Using PET-OMat-S in UPET, we search for the pressure that gives ScAg4 (I4/m) a volume per atom of 17.48 Å³, within a tolerance of 0.07 Å³. In this set of calculations, runs are possible at 0, 2, 4, 6 and 8 GPa and nowhere in between.

Starting at 8 GPa, we obtain 16.91 Å³. We are too low at the moment. Recall that pressure lowers the volume per atom. Following that, we try 6 GPa next, which gives 17.19 Å³. A linear estimate from the last two points puts the target near 3.9 GPa, so we run at 4 GPa, the closest setting, and get 17.52 Å³. This lands close enough to 17.48 Å³, and we stop.